At what strain along [1-100] under uniaxial stress does the transverse strain of Li2TaNbO6 (R-3) reach −0.47 %, within 0.05 %? We answer this with SevenNet-0 calculations in SevenNet. Pick from -2, -1, +1 and +2 %. Those are the only settings we can run.

Our first setting is −1 %. It gives 0.23 %.

The last value was too high. Since a crystal that is stretched in one direction usually shrinks across it, the right move is toward +1 %. The result there is −0.23 %.

Draw a straight line through the last two results. It hits the target near +2.0 %. We run at +2 %, the closest setting we have, and get −0.46 %.

That is within the tolerance, so the search stops here.

The following table sums up the runs. Rows follow the order in which they were made.

| strain (%) | transverse strain (%) |
|---|---|
| −1 | 0.23 |
| 1 | −0.23 |
| 2 | −0.46 |